**Picking one of the crystals that contain aluminium to match an estimated Vickers hardness**

Target: estimated Vickers hardness equal to 6.54 GPa within 0.50 GPa, among 13 crystals that contain aluminium. Method MACE-MPA-0+D3(BJ), code MACE, one candidate per run.

The table lists the bulk modulus for each candidate, from previous calculations.

| candidate | bulk modulus (GPa) |
|---|---|
| AlGa2AsP2 (P3m1) | 88.0 |
| Al4GaAs5 (I-4) | 86.9 |
| Al2InSi3C3N3 (P31m) | 191.9 |
| AlN (wurtzite) | 178.3 |
| Al2Ga6P7N (Pm) | 90.2 |
| Al6SbAs5 (P3m1) | 84.2 |
| AlIn2Si3C3N3 (P31m) | 180.4 |
| Al3PN2 (Imm2) | 153.7 |
| AlGa2InSbP3 (Pm) | 71.9 |
| GaAlAs2 (P3m1) | 82.4 |
| AlBN2 (P3m1) | 231.6 |
| AlGa4Sb5 (I-4m2) | 55.8 |
| Al5GaN6 (P31m) | 180.0 |

Among crystals that contain aluminium, a higher bulk modulus has mostly gone with a higher estimated Vickers hardness in earlier results, so the search uses that.

1. The calculated estimated Vickers hardness of Al4GaAs5, the first candidate, is 5.36 GPa.
2. The result is too low. Al2Ga6P7N, whose bulk modulus is 90.2 GPa and so higher, gives 6.31 GPa.

That is close enough to 6.54 GPa to be within the tolerance, so this crystal is the one sought.